Goal: the biaxial strain in the (001) plane at which the density of MgTe (rock salt) reaches 4.80 g/cm³, within 0.01 g/cm³. Calculations use PBEsol in VASP. The choice is limited to 0, +0.5, +1 and +1.5 %. Runs at other settings are not possible.

The first run is at 0 %. It gives 4.90 g/cm³. Current value: too high. Since stretching a crystal usually lowers its density, the search moves toward +0.5 %. The run at +0.5 % gives 4.86 g/cm³. The change was in the right direction. A further step to +1 % gives 4.83 g/cm³. A straight line through the last two runs reaches the target at about +1.50 %. The nearest available setting is +1.5 %. It gives 4.79 g/cm³. This is within the tolerance. The search ends here.